At which thickness of a film with (110) faces does the electron affinity of MgO (zinc blende) reach 2.96 eV, within 0.01 eV? Calculations with LDA in VASP can answer this. Runs were possible at a fixed set of settings only. These were 6.4, 8, 9.6 and 11.2 Å.

At 9.6 Å, the calculation gives 2.90 eV. The result is below the target. We need a second point to learn the direction. At 8 Å, we get 2.91 eV. The change helped but fell short. A run further along, at 6.4 Å, gives 2.96 eV. The target is reached, and the search ends after three runs.

The table below lists every run described above, in the order they were made.

| thickness (Å) | electron affinity (eV) |
|---|---|
| 9.6 | 2.90 |
| 8 | 2.91 |
| 6.4 | 2.96 |